### Adjusting biaxial strain in the (0001) plane to reach a chosen density in Rh6GePb (P-6m2)

At which biaxial strain in the (0001) plane does the density of Rh6GePb (P-6m2) come to 11.88 g/cm³, within 0.02 g/cm³? Calculations with SevenNet-0, run in SevenNet, are used to settle this. The available settings are -1.2, 0, +1.2 and +2.4 %, and runs at any other setting are not possible.

The initial run is made at −1.2 % and returns 12.22 g/cm³.

It is known that stretching a crystal usually lowers its density. With the value so far too high, the workflow continues on the side this indicates and calculates 0 %, which yields 12.10 g/cm³.

The linear estimate from the last two runs is about +2.2 %. Taking the nearest available setting, +2.4 %, the calculation gives 11.87 g/cm³.

Since the result falls inside the tolerance, the search is complete after three runs.